# A survey of crystals that contain arsenic for a chosen effective electron mass

Which of 12 crystals that contain arsenic has an effective electron mass of 0.39 mₑ, within 0.02 mₑ? To find out, the effective electron mass is calculated for one candidate at a time with r2SCAN in VASP.

From earlier calculations, we know the band gap of each candidate. The values are collected in the table below.

| candidate | structure | band gap (eV) |
|---|---|---|
| In4AsP3 | I-42m | 0.8 |
| SrAs2O6 | P-31m | 4.3 |
| AlGaIn2As4 | P-42m | 0.7 |
| Al2BAsP2 | I-4m2 | 1.0 |
| Ca3AsCl3 | Pm-3m | 2.2 |
| BaMg2AsP | P4mm | 1.5 |
| Al2In4As5P | P3m1 | 0.8 |
| GaInAsP | Pmm2 | 0.7 |
| Li3InMo2As2O14 | P-1 | 3.3 |
| Na4ZnAsP | R3m | 1.2 |
| SrAsH | R3m | 1.0 |
| AlIn7AsP7 | Pm | 1.1 |

Among crystals that contain arsenic, a larger band gap has mostly gone together with a larger effective electron mass in earlier results, and the search uses this to decide which candidate to try.

Our first calculation is for Na4ZnAsP, and it returns an effective electron mass of 0.21 mₑ. That result is too low, so a crystal with a larger band gap comes next: BaMg2AsP, whose band gap is 1.5 eV. It gives 0.38 mₑ. Because this result meets the target of 0.39 mₑ within the tolerance, this crystal is the one the search was after.